Out of 13 crystals of space group R3m, which one comes to a longitudinal speed of sound of 6.3 km/s, within 0.2 km/s? We check the candidates one after another with PET-OMat-S in UPET. The table below gives the mean atomic mass, which is known for all candidates:

```json
[
  {"candidate": "Al2GaB2N5", "mean atomic mass (u)": 21.53},
  {"candidate": "Zn2AuIrGe2", "mean atomic mass (u)": 110.87},
  {"candidate": "ZrNbSiC", "mean atomic mass (u)": 56.06},
  {"candidate": "Al5NiCu", "mean atomic mass (u)": 36.74},
  {"candidate": "Al2Ga2InN5", "mean atomic mass (u)": 37.83},
  {"candidate": "Co2NiPd2", "mean atomic mass (u)": 77.88},
  {"candidate": "Si7Ge4C3", "mean atomic mass (u)": 37.37},
  {"candidate": "HfWCN", "mean atomic mass (u)": 97.09},
  {"candidate": "ScAlIn2N4", "mean atomic mass (u)": 44.70},
  {"candidate": "Zr2Hf2N3", "mean atomic mass (u)": 83.06},
  {"candidate": "Si5Ge3Sn3C5", "mean atomic mass (u)": 48.41},
  {"candidate": "In2AsP", "mean atomic mass (u)": 83.88},
  {"candidate": "NiAgAsI", "mean atomic mass (u)": 92.10}
]
```

The choice is guided by a pattern seen earlier in crystals of space group R3m. Those whose mean atomic mass is higher mostly have a lower longitudinal speed of sound.

The first candidate is Zn2AuIrGe2, with a longitudinal speed of sound of 3.4 km/s. The value lies below the target. A crystal with a lower mean atomic mass should help, so ZrNbSiC (56.06 u) is next, giving 5.8 km/s. On a straight line through the last two results, the target falls at a mean atomic mass of about 44.64 u. So we try ScAlIn2N4, the closest one left at 44.70 u, and get 7.1 km/s. A straight line through the last two results puts the target at a mean atomic mass of about 51.69 u. Of the crystals left, Si5Ge3Sn3C5 comes closest, at 48.41 u, and it gives 6.2 km/s. So this is the crystal we set out to find, and it took four runs to get there.